The goal is a basal-plane product of resistivity and mean free path of 7.656 ×10⁻¹⁶ Ω m² for VB2 (P6/mmm), give or take 0.010 ×10⁻¹⁶ Ω m². The question is what pressure gets there. We use r2SCAN calculations in the unnamed plane-wave code to find out. Runs were possible at a fixed set of settings only. These were 0, 5, 10 and 15 GPa.

The first run is at 0 GPa. It gives 7.945 ×10⁻¹⁶ Ω m². The search began at an extreme setting. The result came out too high. Only settings on one side can bring it down, so 10 GPa is next. The new value is 7.745 ×10⁻¹⁶ Ω m². A linear estimate puts the target at roughly 14.5 GPa. We try 15 GPa, the nearest setting, and get 7.658 ×10⁻¹⁶ Ω m². This is close enough to the target of 7.656 ×10⁻¹⁶ Ω m². The search stops after three runs.

Below is a list of every run, from first to last.

```
pressure (GPa)  basal-plane product of resistivity and mean free path (×10⁻¹⁶ Ω m²)
0                                                                             7.945
10                                                                            7.745
15                                                                            7.658
```